This brief searches 11 films with (110) faces for an ionisation energy of 5.958 eV within 0.100 eV. Candidates are calculated one by one with LDA in SIESTA. Structures come from an earlier relaxation with r2SCAN.

Earlier calculations give the following band gap for each candidate.

| candidate | crystal structure | film | band gap (eV) |
|---|---|---|---|
| Sr2SeS(110) | P4/mmm | 12.4 Å | 2.5 |
| SnSiO4(110) | C222_1 | 15.4 Å | 2.5 |
| BN(110) | zinc blende | 11.5 Å | 2.4 |
| Pb2TeSe(110) | P4mm | 12.7 Å | 0.8 |
| NaLiSiH6(110) | F-43m | 10.0 Å | 1.5 |
| Ge2N2O(110) | Cmc2_1 | 9.8 Å | 2.0 |
| Cs2TlMoF6(110) | Fm-3m | 13.5 Å | 0.8 |
| GaN(110) | zinc blende | 9.5 Å | 1.6 |
| Ga2SeS(110) | Pmn2_1 | 10.4 Å | 1.4 |
| ScNiSb(110) | half-Heusler | 12.8 Å | 0.2 |
| LiGe2N3(110) | Cmc2_1 | 14.3 Å | 2.6 |

Among films with (110) faces, a larger band gap has mostly gone with a higher ionisation energy in earlier results. The choice follows this.

Candidate one is Ge2N2O(110): 6.694 eV. That is too high. The next candidate has a smaller band gap: GaN(110) (1.6 eV), which gives 5.963 eV. The result is close enough to the target, and the search among crystals stops here.